We search 11 films that contain scandium for a minimum direct gap of 1.493 eV within 0.100 eV, running r2SCAN in VASP 6.6.1 for one candidate after another. Earlier calculations give the following values of mean nearest-neighbour distance for the candidates.

| candidate | crystal structure | film | mean nearest-neighbour distance (Å) |
|---|---|---|---|
| ScGaN2(11-20) | P3m1 | 8.4 Å | 1.949 |
| Sc4AlN5(010) | Immm | 8.9 Å | 2.150 |
| Sc5GaN6(010) | C2/m | 9.4 Å | 2.078 |
| YScInN3(110) | I4mm | 9.4 Å | 2.255 |
| MgScGaO4(11-20) | R3m | 6.6 Å | 1.927 |
| ScNbO4(001) | P2/c | 5.1 Å | 1.895 |
| LiScO2(001) | P4_12_12 | 9.9 Å | 1.929 |
| LuScAlN3(010) | Imm2 | 4.5 Å | 2.104 |
| ScInO3(0001) | R-3 | 14.3 Å | 2.069 |
| ScNiSb(110) | half-Heusler | 4.3 Å | 2.429 |
| ScAl5N6(010) | C2/m | 13.2 Å | 1.970 |

Among films that contain scandium, a larger mean nearest-neighbour distance has mostly gone with a smaller minimum direct gap in earlier results. The search uses this to pick candidates.

First, ScInO3(0001) is calculated, giving a minimum direct gap of 3.453 eV. Too high. The next candidate, YScInN3(110), has a larger mean nearest-neighbour distance of 2.255 Å and gives 1.210 eV. Too low. The next candidate, Sc4AlN5(010), has a smaller mean nearest-neighbour distance of 2.150 Å and gives 0.761 eV. The result for Sc4AlN5(010) moved away from the target, against the rule of thumb, so the mean nearest-neighbour distance is not all that counts. Since the value is too low, we choose Sc5GaN6(010), whose mean nearest-neighbour distance is smaller at 2.078 Å. The result is 1.496 eV. It is the crystal that was looked for, found after four runs.